Finding the biaxial strain in the (0001) plane at which Co6WMo (P-6m2) reaches a target strain normal to the plane

This section seeks the biaxial strain in the (0001) plane that brings the strain normal to the plane of Co6WMo (P-6m2) to 0.6 %, within 0.1 %. The calculations are done with PET-OMat-S in UPET. Only the settings -1, -0.5, +0.5 and +1 % were available for the runs.

A first run is made at +1 % and gives -0.6 %.

It is known that a crystal that is stretched in a plane usually gets thinner across it. With the present value too low, the next run therefore uses +0.5 %, which yields -0.3 %.

According to a linear estimate from the last two runs, the target lies near -1.00 %. The closest available setting, -1 %, gives 0.6 %.

This is within the tolerance, so the search ends here.